For V2ZnO6 (C2/m), we seek the strain along [001] under uniaxial stress giving a volume per atom of 10.83 Å³, with a tolerance of 0.02 Å³, from PBEsol calculations carried out in GPAW. Calculations are available only at -2, -1, 0, +1 and +2 %.

We begin at 0 %, which gives 10.92 Å³. The value so far is too high. Since stretching a crystal usually gives it more volume, the next run used −2 %, which gave 10.76 Å³. From the last two runs, a linear estimate puts the target at about −1.1 %. The closest available setting is −1 %, which gives 10.83 Å³. This value falls within the tolerance, and no further runs are needed.